The target is a density of 4.96 g/cm³ for GaAs (wurtzite), with a tolerance of 0.02 g/cm³. We vary the biaxial strain in the (0001) plane and compute each setting with PBE in the unnamed plane-wave code. Runs are possible only at -2.4, -1.2, 0, +1.2 and +2.4 %, and the search therefore stays within this set.

Starting at -2.4 %, we find 5.28 g/cm³. The current value is too high. Since stretching a crystal usually lowers its density, the search moves to 0 %, which gives 5.07 g/cm³. The last two runs define a line that meets the target at roughly +1.3 %. We take the nearest setting, +1.2 %, and get 4.97 g/cm³. That meets the tolerance, so no further run is needed.